For Al2GaSb3 (P3m1), the goal is a density of 4.482 g/cm³ within 0.007 g/cm³, and the strain along [0001] under uniaxial stress that gives it is sought through PBE calculations in VASP. The available settings were limited to -2.4, -1.2, 0, +1.2 and +2.4 %.

The search begins at -2.4 %, with a result of 4.552 g/cm³. The value so far is too high. Since stretching a crystal usually lowers its density, the next setting is 0 %, which gives 4.486 g/cm³. This is within the tolerance, and the search ends after two runs.